# Finding the share of Te replaced by S at which MoTe2 (P6_3/mmc) reaches a target lattice parameter a

This part of the report searches for the share of Te replaced by S that gives MoTe2 (P6_3/mmc) a lattice parameter a of 3.38 Å, within 0.02 Å, based on calculations with r2SCAN+rVV10 in the unnamed plane-wave code. Only the settings 0, 37.5, 62.5, 87.5 and 100 % were available for the runs.

The search begins at 0 %, where the result is 3.54 Å. Run one used an end setting and came out too high. That leaves settings on one side only. Next is 37.5 %, which gives 3.39 Å. As this falls within the allowed deviation from 3.38 Å, the search stopped here, having taken two runs in total.